A target longitudinal speed of sound among crystals of space group Cmme

The aim is to find, among 14 crystals of space group Cmme, one with a longitudinal speed of sound of 6.51 km/s, within a tolerance of 0.10 km/s. The calculations use PET-OMat-S in UPET and are done one candidate at a time.

The volume per atom of each candidate is known from earlier calculations and is listed below.

| candidate | volume per atom (Å³) |
|---|---|
| Mg3SbAs | 26.614 |
| VMoSi4 | 13.252 |
| ScGeSbSe4 | 25.300 |
| HfCoPtSi2 | 14.627 |
| Al2CoCu | 12.521 |
| Al2CuRu | 13.494 |
| ScGeBiTe4 | 32.063 |
| HfCoIrSi2 | 14.537 |
| VMoGe4 | 15.151 |
| MnFeCo | 11.407 |
| ScGeSbS4 | 22.216 |
| HfCoNiSi2 | 13.441 |
| HfCoRuSi2 | 14.499 |
| LiSbSe2 | 23.486 |

The choice is guided by what earlier results show for crystals of space group Cmme: where the volume per atom is larger, the longitudinal speed of sound is mostly lower. For the first candidate, ScGeSbSe4, the longitudinal speed of sound comes out as 4.19 km/s. The value lies below the target. The next candidate, Al2CoCu, has a smaller volume per atom of 12.521 Å³ and yields 6.45 km/s. So this is the crystal that was looked for, and no further candidates need to be checked.